10 films with (100) faces are candidates. Target ionisation energy: 2.199 eV, within 0.100 eV. Each is calculated in turn with rSCAN in GPAW. The input structures are PBEsol relaxed structures.

The band gap of each candidate is known from earlier calculations.

| candidate | crystal structure | film | band gap (eV) |
|---|---|---|---|
| CsSrBr3(100) | Pnma | 8.4 Å | 4.8 |
| Zn3Se2S(100) | Cmc2_1 | 11.7 Å | 2.7 |
| TiO2(100) | P4_2/mnm | 11.5 Å | 2.5 |
| BaCu2S2(100) | I4/mmm | 3.9 Å | 0.6 |
| LiSbBr2F2(100) | Pmn2_1 | 7.8 Å | 3.5 |
| SiGe(100) | Iba2 | 6.8 Å, H-capped | 0.8 |
| HfO2(100) | P4_2/nmc | 10.7 Å | 4.3 |
| BaLiTeF(100) | P4/nmm | 6.7 Å | 2.0 |
| GaInTeS(100) | Pmn2_1 | 8.2 Å | 0.6 |
| AlGaO3(100) | C2/m | 5.8 Å | 3.8 |

For films with (100) faces, earlier results link a larger band gap mostly to a higher ionisation energy, which guides the next choice.

Start with SiGe(100). Its ionisation energy is 4.433 eV. To bring the result down, BaCu2S2(100) was tried, having a smaller band gap of 0.6 eV. It gives 2.222 eV. This crystal meets the target of 2.199 eV within tolerance. Search ends.